Finding the pressure that gives Ga3In2As4P (R3m) a chosen lattice parameter c

At what pressure does the lattice parameter c of Ga3In2As4P (R3m) reach 49.77 Å, to within 0.06 Å? We answer this with calculations using PET-MAD-S 1.6+D3(BJ) in UPET 0.3.1. Only the settings 0, 2, 4 and 6 GPa are open to calculation, and no values in between can be tried.

Starting at 6 GPa, we find 49.00 Å.

So far the value is too low. Physics gives a clear hint here: pressure usually shortens the lattice parameters. Following that hint, we move to 2 GPa and obtain 49.74 Å.

This is within the tolerance, and the search ends here after two runs.